We had 12 films that contain oxygen and wanted one with an electron affinity of 2.6 eV, give or take 0.2 eV. Each candidate took its own LDA calculation in CP2K, one after the other. Before any of this, the crystal structures had been relaxed with PBEsol.

Here is the band gap for each candidate, as known from earlier calculations.

```
candidate        crystal structure                    film  band gap (eV)
InCuO2(11-20)             P6_3/mmc                   5.0 Å           0.26
PbSbAsO6(11-20)               P312                  10.3 Å           2.34
MgPbO3(11-20)                  R3c                   5.4 Å           0.65
SiGeO4(100)                   Cmmm                   9.1 Å           2.36
ZrTiO4(100)                   C2/m                  18.2 Å           3.22
LaYSc2O6(010)                   Cm                   5.2 Å           2.83
SnO2(100)                   rutile                  11.9 Å           1.29
GeO2(100)                     Pbcn                   8.7 Å           1.62
Si4AsN3O2(110)                   –  9 Å, As at the surface           0.83
TiO2(010)                   P2_1/c                   9.7 Å           2.01
KLaTi2O6(100)                I-42m                   5.5 Å           3.05
SiGeN2O(001)                  P2_1                   9.6 Å           2.73
```

Earlier results for films that contain oxygen showed that those with a larger band gap mostly had a smaller electron affinity. We used that to guide the choice.

Our first calculation was for Si4AsN3O2(110) and gave an electron affinity of 4.7 eV.

Since the result was above the target, we moved to a larger band gap and took TiO2(010) (2.01 eV), which gave 2.5 eV.

So this was the crystal we had been looking for.